The target is a density of 6.6 g/cm³, with a tolerance of 0.2 g/cm³, and the candidates are 13 crystals that contain nitrogen. Their density is calculated individually with PBE in VASP.

The candidates are listed below with their mean atomic mass, which is known beforehand.

| candidate | structure | mean atomic mass (u) |
|---|---|---|
| ScAlInN3 | P-3m1 | 38.1 |
| Si2N2O | Cmc2_1 | 20.0 |
| Ti3Nb2VN6 | Amm2 | 38.7 |
| ZrNb2CrN4 | Cm | 48.1 |
| TiV4CN4 | P3m1 | 32.0 |
| In2BN3 | Cmc2_1 | 47.1 |
| Nb2CN | R-3m | 53.0 |
| BaSi6N8 | Imm2 | 27.9 |
| ScInN2 | P4/mmm | 46.9 |
| Zr3HfN4 | Pm-3m | 63.5 |
| ScAlGaN3 | Cmcm | 30.6 |
| Hf3CN2 | Immm | 95.9 |
| InBN2 | Cm | 38.4 |

Earlier results for crystals that contain nitrogen show that those with a higher mean atomic mass mostly have a higher density. This guides the choice of the next candidate.

For Si2N2O, the first candidate, the calculation gives 2.7 g/cm³. This is too low, so a crystal with a higher mean atomic mass is taken next: ZrNb2CrN4, with a mean atomic mass of 48.1 u. It gives 7.4 g/cm³. A straight line through the last two results places the target at a mean atomic mass of about 43.3 u. Of the remaining candidates, ScInN2 comes nearest (46.9 u), and it gives 6.3 g/cm³. The result falls short of the target. The next candidate is therefore In2BN3, whose mean atomic mass is higher at 47.1 u. Its result is 6.7 g/cm³. The crystal sought has thereby been found, after four runs in total.